### Finding the biaxial strain in the (0001) plane that gives CdZnS2 (P3m1) a chosen band gap

For CdZnS2 (P3m1), we look for the biaxial strain in the (0001) plane that gives a band gap of 1.230 eV, to within 0.010 eV. Each run is a PBE calculation in the unnamed code. The choice is restricted to -4.5, -3, -1.5 and 0 %, since these are the only settings at which a run can be made.

The first run, at 0 %, gives 1.270 eV. Starting at an end of the range gave a value that was too high. That leaves a single direction to search in, and the next choice is -3 %. It yields 1.171 eV. A straight line through the last two runs reaches the target at about -1.2 %. The nearest setting available is -1.5 %, which gives 1.236 eV. The search is finished, since this value is close enough to 1.230 eV. It took three runs.

For reference, every run from the steps above is collected in the following table, in the order in which it was made.

```
strain (%)  band gap (eV)
0                   1.270
-3                  1.171
-1.5                1.236
```